# Adjusting the strain along [0001] under uniaxial stress to reach a set density in Sc2Ge2Te5 (P-3m1)

The strain along [0001] under uniaxial stress at which the density of Sc2Ge2Te5 (P-3m1) attains 5.742 g/cm³, within 0.007 g/cm³, was located by means of rev-vdW-DF2 calculations in VASP 6.6.1. Runs are available at -3.6, -2.4, -1.2 and 0 % and at no other settings.

The first run was performed at 0 % and gave 5.645 g/cm³. The next setting, -2.4 %, was selected on physical grounds: the value so far was too low, and stretching a crystal usually lowers its density. This run gave 5.721 g/cm³.

From a linear estimate through the last two runs, the target should be reached at roughly -3.1 %. At -3.6 %, the closest accessible setting, the value was 5.754 g/cm³. No setting met the tolerance. The target of 5.742 g/cm³ lies between the results for -3.6 % and -2.4 %, which are neighbouring settings, but neither result is close enough. The nearer of the two is -3.6 %, with 5.754 g/cm³, and linear interpolation between them places the target at about -3.2 %.